Target: a shear modulus of 63 GPa, within 2 GPa. The candidates are 10 crystals that contain calcium. Their shear modulus is calculated one by one with MACE-MPA-0 in MACE. For each candidate, the formation energy is known from previous calculations. The table collects these values.

\begin{tabular}{lr}
\hline
candidate & formation energy (eV/atom) \\
\hline
Ca8MgCdSe10 (P3m1) & -1.69 \\
Ba2SrCaTi4O12 (I4/mmm) & -3.23 \\
Sr3CaPtO6 (R-3c) & -2.46 \\
CaAlCd (P-62m) & -0.25 \\
Rb2Ca2SbAs (P4mm) & -0.83 \\
Sr3CaAs2H2 (Fmmm) & -0.86 \\
Ca4BiAs (I4mm) & -0.82 \\
CaMgH4 (P2\_1/m) & -0.42 \\
CaLaPO (R-3m) & -2.14 \\
Ca12SiSn3O4 (Im-3m) & -1.65 \\
\hline
\end{tabular}

Earlier results for crystals that contain calcium show a trend. Those with a higher formation energy mostly have a lower shear modulus. This guides the choice. The rule applies only to crystals that contain calcium.

The search starts with Ca8MgCdSe10. The result is 13 GPa. Too low. The next pick is Ba2SrCaTi4O12, whose formation energy is lower, at -3.23 eV/atom. The result is 98 GPa. A linear estimate from the last two results points to a formation energy near -2.60 eV/atom. The closest candidate left is Sr3CaPtO6, with -2.46 eV/atom. Its result is 51 GPa. In total, three runs were made. None produced the wanted crystal. Judging by the results and the guiding rule, the formation energy sought lies between -3.23 eV/atom and -2.46 eV/atom. No remaining candidate has a formation energy in that span. The closest value, 51 GPa, belongs to Sr3CaPtO6.